# Mean nearest-neighbour distance as a selection criterion for crystals that contain ruthenium

Calculations with MACE-MPA-0 in MACE are carried out on 16 crystals that contain ruthenium, one at a time, to find one with a mean nearest-neighbour distance of 2.16 Å, within 0.03 Å.

The mean atomic mass is already known for each candidate and is listed in the following table.

| candidate | structure | mean atomic mass (u) |
|---|---|---|
| LaCeRu4 | F-43m | 113.9 |
| RuGe | CsCl type | 86.8 |
| Ca2RuPbO6 | P4/mmm | 48.4 |
| ZrHfRuPb3O9 | P3m1 | 75.8 |
| Sc2AlRuO6 | I4/m | 31.4 |
| Ru2Ge3 | I4/mmm | 84.0 |
| AlRu | CsCl type | 64.0 |
| CoCuRu | P3m1 | 74.5 |
| RbRuMoAs2 | I-4m2 | 86.5 |
| TaNbPtRu5 | Pmm2 | 121.8 |
| Al5NiPt2Ru2 | P4mm | 78.6 |
| Ba3CaRu2Se9 | P-3m1 | 91.0 |
| Ba3ZrRu2O9 | P4/mmm | 56.6 |
| LiLaRu2O6 | Imm2 | 44.4 |
| Co5Ru2Si2Ge2 | P3m1 | 63.5 |
| Al3NiPtRu | P4mm | 72.6 |

In earlier results for crystals that contain ruthenium, those with a higher mean atomic mass have mostly shown a larger mean nearest-neighbour distance. The search makes use of this relation when selecting candidates.

For TaNbPtRu5, the first crystal considered, the calculation gives 2.75 Å.

The target has been exceeded, which calls for a lower mean atomic mass. The next candidate is Al3NiPtRu, with 72.6 u, and the result is 2.56 Å.

Being above the target, this result points to a crystal with a lower mean atomic mass. LiLaRu2O6, whose mean atomic mass is 44.4 u, gives 2.06 Å.

From the last two results, a linear estimate indicates a mean atomic mass of approximately 50.0 u. The next candidate is therefore Ca2RuPbO6 (48.4 u), with the result 2.16 Å.

The value agrees with the target of 2.16 Å within the tolerance, so this crystal is the one being looked for.